Our question concerns SiO2 (P3_221): what biaxial strain in the (0001) plane brings its minimum optical phonon frequency to 105.5 cm⁻¹, give or take 1.0 cm⁻¹? To find out, we run PBEsol calculations in Quantum ESPRESSO 7.5. The set of possible settings is fixed: runs can be made at -2.4, -1.2, 0, +1.2 and +2.4 %, but not at any other value.

At 0 %, where we start, the calculation gives 119.7 cm⁻¹. The value lies above the target. Since one run does not show the direction, we try +1.2 % next, which gives 112.8 cm⁻¹. Fitting a straight line through the last two runs, we expect the target at about +2.5 %, so the next run is at +2.4 %, the nearest possible setting. It gives 105.1 cm⁻¹. This lies within the tolerance of the target, so the search ends here.